### Lattice parameter a of Mg2Si (antifluorite) as a function of pressure

Calculations with PBEsol in VASP were used to find the pressure giving Mg2Si (antifluorite) a lattice parameter a of 6.2997 Å, within 0.0100 Å. The set of settings was fixed in advance at 0, 2, 4 and 6 GPa, so runs could be made at these values only.

The run at 0 GPa came first and gave 6.3246 Å. Because pressure usually shortens the lattice parameters and the value so far was too high, the setting 2 GPa was tried next. It gave 6.2556 Å. Neither 0 GPa nor 2 GPa, adjacent among the available settings, gave a result within the tolerance, although 6.2997 Å lay between their results. Interpolating linearly between the two suggested about 0.7 GPa. The better result came from 0 GPa, with 6.3246 Å.